Finding the pressure that gives Ga2O3 (R-3c) a chosen volume per atom

We look for the pressure at which the volume per atom of Ga2O3 (R-3c) reaches 9.76 Å³, within 0.02 Å³, using PBE in GPAW 26.7.0. We can run at 0, 3, 6 and 12 GPa only.

Starting at 3 GPa, the calculation yields 10.12 Å³. Next comes 12 GPa, chosen because pressure lowers the volume per atom and the value so far is too high. This run gives 9.77 Å³. The target of 9.76 Å³ is thus met within the tolerance after two runs.